Search among crystals of space group I4/mmm for a prescribed minimum direct gap

PBE calculations in VASP are used to identify, among 13 crystals of space group I4/mmm, a crystal whose minimum direct gap equals 3.277 eV within 0.100 eV. One candidate is calculated at a time.

Earlier calculations provide the formation energy of every candidate, and these values are collected below.

| candidate | formation energy (eV/atom) |
|---|---|
| Pb5Te4S | -0.41 |
| Cd2PbF6 | -2.24 |
| Sc2TiS4Cl2 | -1.50 |
| CsAuI3 | -0.85 |
| SnPb4Te5 | -0.39 |
| Y2Sc2InN5 | -1.33 |
| Mg3Zn2O5 | -2.15 |
| Sr4P2O | -1.55 |
| Mg5Zn2O7 | -2.32 |
| Li4AgI5 | -1.09 |
| CsAgO | -0.80 |
| Sc2GaN3 | -1.23 |
| Cs2CdCl4 | -1.67 |

Among crystals of space group I4/mmm, a smaller minimum direct gap has mostly been found together with a higher formation energy in earlier work. The selection is guided accordingly.

The first candidate, Mg3Zn2O5, yields a minimum direct gap of 2.851 eV. A lower formation energy is sought next because the value is too low, and Mg5Zn2O7, with a formation energy of -2.32 eV/atom, gives 3.186 eV. This crystal is therefore the one sought, and the search was ended after two runs.